Among 13 crystals of space group P1, we look for a band gap of 1.6 eV, allowing 0.1 eV. Candidates are calculated one after another with PBEsol in VASP. For all candidates, the mean atomic mass is known in advance:

```json
[
  {"candidate": "K8TiPbO8", "mean atomic mass (u)": 38.7},
  {"candidate": "AlIn3P2O10", "mean atomic mass (u)": 37.1},
  {"candidate": "Cd4AsPCl2", "mean atomic mass (u)": 78.3},
  {"candidate": "La9Pd4Pt2", "mean atomic mass (u)": 137.7},
  {"candidate": "AlAgSiTe3Se", "mean atomic mass (u)": 89.2},
  {"candidate": "Mg2AsP7", "mean atomic mass (u)": 34.0},
  {"candidate": "Ni4BiAs3P4", "mean atomic mass (u)": 66.0},
  {"candidate": "Mg3Ti2ZnSi2O12", "mean atomic mass (u)": 24.1},
  {"candidate": "Si2As3PO14", "mean atomic mass (u)": 26.8},
  {"candidate": "AlGaAsN", "mean atomic mass (u)": 46.4},
  {"candidate": "Zn6AlGa2BN8", "mean atomic mass (u)": 37.9},
  {"candidate": "Li2Sb2Se3S", "mean atomic mass (u)": 65.8},
  {"candidate": "CuAg3Ge2S6", "mean atomic mass (u)": 60.4}
]
```

We are guided by a trend from earlier results for crystals of space group P1: a higher mean atomic mass mostly comes with a smaller band gap. The first result, for AlGaAsN, is 0.0 eV. The result is below the target. Next is Mg3Ti2ZnSi2O12, with a lower mean atomic mass of 24.1 u, giving 3.4 eV. Drawing a straight line through the latest two results gives a mean atomic mass of about 35.9 u. We calculate AlIn3P2O10 (37.1 u) and obtain 2.5 eV. The value is above the target. The next candidate should have a higher mean atomic mass. K8TiPbO8 has 38.7 u, and it gives 1.9 eV. The search closes here with no crystal found. Based on the results and the search rule, the wanted crystal should have a mean atomic mass between 38.7 u and 46.4 u. No remaining candidate lies there, and the nearest value came from K8TiPbO8, with 1.9 eV.